### Identifying a crystal with a specified Fermi velocity among crystals of space group P4/mmm

We looked for a Fermi velocity of 6.102 ×10⁵ m/s, within 0.200 ×10⁵ m/s, among 12 crystals of space group P4/mmm. One candidate at a time was calculated with PBE in FLEUR MaX-R8.1. Before these calculations, the structures were relaxed with LDA, which is a different method. The candidates and their known mean atomic mass are listed below.

| candidate | mean atomic mass (u) |
|---|---|
| MnIr | 123.6 |
| AlCuPt2 | 120.2 |
| Fe2CoNi | 57.3 |
| MnFe3 | 55.6 |
| FeCo2Ni | 58.1 |
| Al2CoCu | 44.1 |
| HgCdTe2 | 142.1 |
| TaNbC2 | 74.5 |
| FePd | 81.1 |
| CsCeO2 | 76.3 |
| LaScN2 | 53.0 |
| WO2F | 58.7 |

Earlier results for crystals of space group P4/mmm show that those with a higher mean atomic mass mostly have a higher Fermi velocity. This trend guides the choice of candidates.

1. The first candidate was MnFe3, with a Fermi velocity of 2.560 ×10⁵ m/s.
2. Since the value was below the target, we chose a crystal with a higher mean atomic mass. The choice was AlCuPt2, at 120.2 u, which gave 6.044 ×10⁵ m/s.

It is therefore the crystal that was looked for. The search required two runs.